## Matching a required mean nearest-neighbour distance within crystals that contain lead

Which of 11 crystals that contain lead has a mean nearest-neighbour distance of 2.366 Å, within 0.040 Å? The mean nearest-neighbour distance is calculated with PET-MAD-S 1.6 in UPET, one candidate at a time.

The following table gives the mean atomic mass, already known, for every candidate.

```
candidate	mean atomic mass (u)
Rb2CdPbBr6 (P4/mmm)	97.0
CaTa3Pb2O9 (P4/mmm)	76.1
GeSnPb4 (P3m1)	170.0
Zn2PbSeS2 (P3m1)	80.2
ZnHg2PbTe2S2 (P3m1)	124.1
TlPt5Pb (P4/mmm)	198.1
Pb5Te2Se3 (C2/m)	152.8
MgPb2TeSe2 (P-3m1)	120.7
PbBi2Te4 (I-4m2)	162.2
Pb2SbI (P3m1)	165.8
SrZrTiPbO6 (Pmm2)	53.0
```

Among crystals that contain lead, those with a higher mean atomic mass have mostly been found to have a larger mean nearest-neighbour distance as well. The choice is guided accordingly. A first calculation is made for CaTa3Pb2O9, giving 2.169 Å. As the value lies below the target, Rb2CdPbBr6 is selected, having a higher mean atomic mass of 97.0 u. It gives 3.004 Å. A straight line through the last two results puts the target at a mean atomic mass of about 81.0 u. Of the candidates left, Zn2PbSeS2 comes nearest, at 80.2 u. It gives 2.455 Å. On the basis of the results obtained and the rule by which the search was guided, the wanted crystal is expected to have a mean atomic mass between 76.1 u and 80.2 u. No untried candidate falls within this range, and the search is therefore closed without a match. The closest result, 2.455 Å, was obtained for Zn2PbSeS2.